**Which of the crystals of space group I-4 has the wanted band gap**

Goal: a band gap of 1.392 eV, within 0.080 eV. Candidates: 10 crystals of space group I-4. Method: AM05 in VASP 6.6.1, one candidate per run. Earlier calculations give the formation energy of each candidate. The table lists them.

```
candidate  formation energy (eV/atom)
Na2AlGaS4                       -1.03
Ga2CdTe4                        -0.35
Ga2CdSe4                        -0.61
AlGaAg2S4                       -0.58
Ga4Ge2SeS                       -0.27
AlGaAu2S4                       -0.42
Ga2CdS4                         -0.65
InPS4                           -0.35
GaInHgTe4                       -0.28
ScPS4                           -0.74
```

Earlier results for crystals of space group I-4 help here. In these, the band gap is mostly smaller when the formation energy is higher. The first candidate is ScPS4. Its band gap comes out as 1.505 eV. The result is above the target. We pick a crystal with a higher formation energy. This is Ga2CdS4, at -0.65 eV/atom. It gives 2.252 eV. The result for Ga2CdS4 moved away from the target. This goes against the rule of thumb. So the formation energy is not all that counts. The search goes on. To bring the value down, the search moves to a higher formation energy and takes Ga2CdTe4 (-0.35 eV/atom), which gives 1.144 eV. A straight line through the last two results puts the target at a formation energy of about -0.42 eV/atom. Of those left, AlGaAu2S4 comes nearest, with -0.42 eV/atom. It gives 0.379 eV. AlGaAu2S4 went the wrong way, against the rule of thumb. The formation energy alone does not decide the result. We continue. Since the result is too low, the next candidate has a lower formation energy: Ga2CdSe4, at -0.61 eV/atom, giving 1.437 eV. The result meets 1.392 eV. This is the crystal we sought, found after five runs.